The aim is to find the shear strain between [11-20] and [1-100] that brings the minimum direct gap of RbLuSe2 (R-3m) to 2.340 eV, within a tolerance of 0.010 eV. The calculations are carried out with PW91 in GPAW 26.7.0. It should be recorded that runs were possible at 0, +2.25, +4.5 and +6.75 % and at no other settings.

Starting at 0 %, the calculation yielded 2.556 eV. Because the first run was made at the extreme setting and its result was too high, the search can proceed in one direction only. The run at +2.25 % followed and gave 2.500 eV. A linear estimate from the last two results places the target near +8.7 %. The run at +6.75 %, the closest setting available, gave 2.342 eV. The result agrees with the target of 2.340 eV within the tolerance, so no further runs are needed. The search took three runs.